Calculations with PET-OMat-S in UPET are used to determine the biaxial strain in the (001) plane at which the in-plane stress of Ru5Mo3 (Pmm2) equals 5.976 GPa, within a tolerance of 1.000 GPa. Only the settings -3, -1.5, +1.5 and +3 % can be used in the calculations.

Starting at -3 %, the value comes out as -14.666 GPa. It is known that more stretching needs more tensile stress. With the present value too low, the search therefore continues with -1.5 %, and the result is -6.862 GPa.

A straight line through the last two runs reaches the target at about +1.0 %. The nearest available setting is +1.5 %, which gives 6.659 GPa. Since this is within the tolerance, the search is complete.